## Determination of the strain along [0001] under uniaxial stress at which TaMoN2 (P3m1) attains a specified transverse strain

A value of the strain along [0001] under uniaxial stress is sought for which TaMoN2 (P3m1) has a transverse strain of 0.165 %, within 0.030 %. The transverse strain is calculated with r2SCAN using VASP. Only the settings -1, -0.5, +0.5 and +1 % can be used for runs.

The initial run is carried out at -1 % and gives 0.292 %. Because a crystal that is stretched in one direction usually shrinks across it, a value that is too high indicates on which side the search should continue. Accordingly, +0.5 % is tried next, and -0.113 % is obtained. A straight line through the last two runs reaches the target at about -0.53 %. The nearest available setting, -0.5 %, gives 0.148 %. The target of 0.165 % is thus reached within the tolerance, and the search ends here.